### Picking a crystal by longitudinal speed of sound among crystals of space group P3m1 that contain phosphorus

We search 13 crystals of space group P3m1 that contain phosphorus for a longitudinal speed of sound of 4.41 km/s, within 0.09 km/s, using SevenNet-l3i5 calculations in SevenNet 0.13.0, one candidate after another. For every candidate, the mean atomic mass is already available:

```
candidate    mean atomic mass (u)
AlInSbP                     73.63
MgSnP2                      51.24
Ga2InAs2P                   72.51
AlInAsP                     61.92
Ga3AsP2                     57.67
GaBP2                       35.62
Ti2NbP2C                    43.77
AlInBiP                     95.44
Al2In4As3P3                 69.24
AlGa4InP6                   50.54
In2TlP3                     87.82
GaInP2                      61.62
Al2InAsP2                   50.94
```

For crystals of space group P3m1 that contain phosphorus, the mean atomic mass and the longitudinal speed of sound mostly move in opposite directions in earlier results, with a higher mean atomic mass going with a lower longitudinal speed of sound. The choice below follows this. The search begins with MgSnP2, whose longitudinal speed of sound is 4.85 km/s. The result is too high, so the search moves to a higher mean atomic mass. For Ga3AsP2, with 57.67 u, the value is 5.10 km/s. For Ga3AsP2, the value moved the wrong way. The mean atomic mass alone does not decide the outcome, so we keep going. Since the result is too high, we pick a crystal with a higher mean atomic mass, namely Al2In4As3P3 (69.24 u), and get 4.74 km/s. Drawing a straight line through the last two results gives a mean atomic mass of about 79.85 u. The closest remaining candidate is AlInSbP, at 73.63 u, which gives 4.36 km/s. Since the result lies within the tolerance, the search is over and this crystal is the one sought.